Objective: identify which of 17 crystals that contain cobalt has a formation energy of −0.315 eV/atom, within 0.050 eV/atom. The formation energy is calculated for one candidate at a time with LDA in SIESTA. Values of mean nearest-neighbour distance for all candidates are available from earlier calculations and are given in the table.

| candidate | structure | mean nearest-neighbour distance (Å) |
|---|---|---|
| V2CoPtSi4 | Pm | 2.3588 |
| Ta2Co9Mo | R3m | 2.4313 |
| CoNi2Pd | P2/m | 2.5029 |
| TaCoAgRu | Pmmm | 2.6235 |
| FeCoB2 | I-4m2 | 1.9324 |
| Ti3Co3SiGe2 | P-6 | 2.3785 |
| HfAlCoCu | Pmm2 | 2.4299 |
| Al2CoCu | Heusler | 2.4764 |
| TiCoSiGe | Pmn2_1 | 2.3772 |
| ZrCoP | half-Heusler | 2.4291 |
| Al2CoRh | Heusler | 2.4963 |
| Co5RuW2 | Amm2 | 2.4748 |
| CoTe2 | CdI2 type | 2.5231 |
| Al3Co2 | P-3m1 | 2.3804 |
| CoRuSiGe | P4mm | 2.3526 |
| CoRuMo4 | R-3m | 2.4582 |
| CoIrSb2O6 | P4mm | 2.0034 |

In earlier results for crystals that contain cobalt, crystals with a larger mean nearest-neighbour distance mostly also had a higher formation energy, and this is used to direct the search.

For TiCoSiGe, the first crystal calculated, the formation energy comes out as −0.496 eV/atom. The value is too low. CoRuMo4, with its larger mean nearest-neighbour distance of 2.4582 Å, is calculated next and yields 0.710 eV/atom. Joining the last two results by a straight line gives a mean nearest-neighbour distance of about 2.3894 Å for the target. The closest candidate left is Al3Co2, at 2.3804 Å, which yields −0.493 eV/atom. To raise the result, Ta2Co9Mo is chosen, whose mean nearest-neighbour distance is larger (2.4313 Å). Its value is −0.285 eV/atom. This crystal is the one sought, and the search ends.